This search covers 17 films with (010) faces that contain germanium. The target work function is 3.75 eV, within 0.06 eV. Candidates are calculated one after the other with PBE in GPAW. Table: mean nearest-neighbour distance for each candidate, from earlier calculations.

| candidate | crystal structure | film | mean nearest-neighbour distance (Å) |
|---|---|---|---|
| TiNbGe2(010) | Cmmm | 9.5 Å | 2.6333 |
| WMoSi2Ge2(010) | – | 8 Å, Ge at the surface | 2.6237 |
| PdPtSiGe(010) | Pmc2_1 | 6.2 Å | 2.4059 |
| ZrTiGe2(010) | Amm2 | 3.9 Å | 2.6877 |
| W3Si4Ge2(010) | C2/m | 4.6 Å | 2.5638 |
| TiGe2(010) | Fddd | 8.7 Å | 2.6097 |
| Zr2SiGe(010) | P2_1/m | 7.7 Å | 2.6037 |
| NiPtSiGe(010) | P2_1/m | 5.4 Å | 2.3272 |
| NiPdGe2(010) | P2_1/m | 7.1 Å | 2.3801 |
| MoSiGe(010) | Cmmm | 4.0 Å | 2.5582 |
| BaScSiGe(010) | Amm2 | 4.3 Å | 2.7522 |
| PtGe2(010) | Pnnm | 15.7 Å | 2.5126 |
| Ni2SiGe(010) | Pmc2_1 | 17.2 Å | 2.3095 |
| NiGe(010) | Pnma | 7.0 Å | 2.3483 |
| ScGe(010) | Cmcm | 5.1 Å | 2.7690 |
| CoNiGe2(010) | Pmc2_1 | 17.8 Å | 2.3350 |
| PtGe(010) | Pnma | 5.6 Å | 2.4908 |

Among films with (010) faces that contain germanium, a larger mean nearest-neighbour distance mostly goes with a smaller work function, according to earlier results. We use this to choose the next candidate. First candidate: ScGe(010). Its work function comes out at 2.95 eV. Too low. So the next candidate has a smaller mean nearest-neighbour distance. This is MoSiGe(010), at 2.5582 Å. Result: 4.47 eV. A linear estimate places the target near a mean nearest-neighbour distance of 2.6581 Å. The next candidate is TiNbGe2(010) (2.6333 Å), the closest of those remaining, with a result of 3.75 eV. This crystal is the one sought. The search ends.